### Screening crystals that contain mercury for volume per atom

Given 11 crystals that contain mercury, we look for one whose volume per atom equals 22.348 Å³ within 0.500 Å³, calculating candidates one by one with r2SCAN in VASP 6.6.1. The mean atomic mass is already known for each candidate:

| candidate | structure | mean atomic mass (u) |
|---|---|---|
| Mg2ZnHgO4 | P4/mmm | 47.3 |
| ZnCd2Hg3Te6 | P3m1 | 138.1 |
| SrHg2 | P6/mmm | 162.9 |
| MgHg2Se2S | P3m1 | 102.6 |
| Hg2GeSnAs4 | I-4 | 111.5 |
| Zn3Hg2Te5 | I-4m2 | 123.5 |
| Hg3Sb | Fm-3m | 180.9 |
| HgCdTe2 | P3m1 | 142.1 |
| Cu2HgSnS4 | I-42m | 71.8 |
| Cd2Hg2Te3Se | Cm | 136.0 |
| LiGdHg2 | Heusler | 141.3 |

Earlier results for crystals that contain mercury show that those with a higher mean atomic mass mostly have a larger volume per atom. This guides the choice of the next candidate.

The first candidate is HgCdTe2. Its volume per atom comes out as 35.453 Å³. This result is too high. A crystal with a lower mean atomic mass is tried next. That is Cu2HgSnS4, with a mean atomic mass of 71.8 u. It gives 21.347 Å³. The result falls short of the target. We therefore choose MgHg2Se2S, whose mean atomic mass is higher (102.6 u), and obtain 21.915 Å³. This is the required crystal. The search took three runs.